There are 8 films that contain selenium to choose from. We look for one with an electron affinity of 4.4 eV, within 0.1 eV, calculating one candidate at a time with HISS+SOC in the unnamed code. The crystal structures had been relaxed beforehand with a different method, HSE06. Previous calculations supply the band gap for all candidates. They are listed below.

| candidate | crystal structure | film | band gap (eV) |
|---|---|---|---|
| Mg2ZnSe2S(100) | Cmc2_1 | 12.3 Å | 4.009 |
| Ag2SnTe2Se(010) | Cmc2_1 | 13.4 Å | 1.086 |
| Ag2SnSeS2(100) | Cmc2_1 | 18.3 Å | 1.964 |
| Zn4CdTeSe4(11-20) | R3m | 4.1 Å | 3.512 |
| Bi2SeO6(110) | Ccce | 10.7 Å | 4.196 |
| SrAgBiSe3(010) | P2_1/m | 6.3 Å | 1.253 |
| ScInSe2(11-20) | R3m | 9.6 Å | 1.514 |
| GaCdSbSe(11-20) | R3m | 6.5 Å | 1.631 |

Among films that contain selenium, a larger band gap has in earlier results mostly gone together with a smaller electron affinity. The search draws on this tendency.

We begin with ScInSe2(11-20), which gives 3.6 eV. Too low a result points to a crystal with a smaller band gap. The choice is Ag2SnTe2Se(010), with 1.086 eV. It yields 4.3 eV. With this result the target is met within the tolerance. This crystal is the answer, and the search took two runs.